## Searching crystals of space group Pmn2_1 for a target minimum optical phonon frequency

Among 10 crystals of space group Pmn2_1, one with a minimum optical phonon frequency of 20.4 cm⁻¹, within 4.0 cm⁻¹, is sought. Each candidate gets a separate PET-OMAD-S calculation in UPET 0.3.1. Earlier calculations give the volume per atom of each candidate:

```
candidate,volume per atom (Å³)
InPt2P,16.803
SiGe2Pb,25.811
InCuAg2,16.345
LiCuI2,28.762
HfTiGe2,16.742
NbBiTe4,30.262
ZrTiN,13.857
FeSeS,14.409
GaInS2,21.351
ZrHfSi2,17.000
```

For crystals of space group Pmn2_1, earlier results show volume per atom and minimum optical phonon frequency mostly moving in opposite directions. A larger volume per atom therefore points to a lower minimum optical phonon frequency.

The first run, on HfTiGe2, yields 93.8 cm⁻¹. Since the result lies above the target, SiGe2Pb comes next, with a larger volume per atom of 25.811 Å³. Its value is 34.3 cm⁻¹. A straight line through the last two results puts the target at a volume per atom of about 27.930 Å³. Of the remaining candidates, LiCuI2 comes nearest, at 28.762 Å³, and gives 30.1 cm⁻¹. This is too high, so the next candidate has a larger volume per atom: NbBiTe4, at 30.262 Å³. It gives 21.1 cm⁻¹. With this result, the crystal sought is found after four runs.